### Finding a crystal with a given electron affinity among sheets that contain antimony

Take 15 sheets that contain antimony. We look for an electron affinity of 4.771 eV, with a tolerance of 0.030 eV. We calculate one crystal after another with r2SCAN+rVV10 in VASP.

First, the known values. Earlier calculations give each candidate's mean nearest-neighbour distance, as listed here.

| candidate | form | mean nearest-neighbour distance (Å) |
|---|---|---|
| BSb | single layer | 2.1465 |
| BiSbTeSe2 | single layer | 2.8991 |
| CoSbS3 | single layer | 2.3150 |
| Ge2Sb2S5 | single layer | 2.6700 |
| GeSnSb4Te8 | single layer | 3.0011 |
| GeBiSbTe4 | 2 layers | 3.0055 |
| Ge2Sb2Se5 | 2 layers | 2.7878 |
| Sb4Te3Se3 | 2 layers | 2.8670 |
| PbSb2Te4 | single layer | 3.0837 |
| BiSbTe2Se | single layer | 3.0125 |
| SnBiSbTe4 | 2 layers | 3.0550 |
| Bi2Sb2Te4SeS | single layer | 2.9625 |
| BiSbTe2S | single layer | 2.9718 |
| SnSb2Te4 | single layer | 3.0558 |
| Sb4Se3S3 | 2 layers | 2.6460 |

Earlier results give us a hint for sheets that contain antimony. Those with a larger mean nearest-neighbour distance mostly have a smaller electron affinity. We let this guide the choice.

Take PbSb2Te4 first. It gives 4.239 eV. We fell short. So we pick Sb4Se3S3, which has a smaller mean nearest-neighbour distance of 2.6460 Å. The result is 4.931 eV. A linear estimate from the last two points says the mean nearest-neighbour distance should be about 2.7472 Å. The closest remaining candidate is Ge2Sb2Se5, with 2.7878 Å. Its result is 4.610 eV. Use the last two results for a linear estimate. It gives a mean nearest-neighbour distance near 2.7167 Å. The best match left is Ge2Sb2S5, at 2.6700 Å, which gives 4.778 eV. This meets 4.771 eV within the tolerance. So the search has found its crystal.